# Finding a crystal with a given electronic permittivity among crystals that contain silicon

I search 10 crystals that contain silicon for an electronic permittivity of 4.6, within 0.1, calculating each candidate in turn with AM05 in VASP 6.6.1. I took the structures from an earlier relaxation with r2SCAN. From earlier calculations I already have the band gap for every candidate:

| candidate | structure | band gap (eV) |
|---|---|---|
| Si2Ge3SnN8 | Pm | 2.32 |
| TiSi2GeO8 | C2 | 4.42 |
| SiCN2 | Pmn2_1 | 1.52 |
| Hf2SiSnO8 | I-4m2 | 3.57 |
| Si5SnN8 | Pm | 3.06 |
| Lu2Si2O7 | C2/m | 4.80 |
| La2CdSiO6 | R-3 | 3.74 |
| BeAl2SiN4 | I-42m | 3.30 |
| TiSiO4 | F-43m | 4.05 |
| SiN | Pnnm | 1.56 |

In earlier results for crystals that contain silicon, the electronic permittivity mostly went down when the band gap went up. This guides the search.

The search begins with TiSiO4. Its electronic permittivity is 2.6. The result is below the target. Next is SiN, with a smaller band gap of 1.56 eV, which gives 5.3. The straight line through the last two results crosses the target at a band gap near 2.21 eV. The nearest candidate still open is Si2Ge3SnN8, with 2.32 eV, and its result is 4.9. A linear estimate from the last two results gives a band gap of roughly 2.89 eV. The closest remaining candidate is Si5SnN8 (3.06 eV), which yields 4.5. This is the crystal I was looking for, so the search ends here.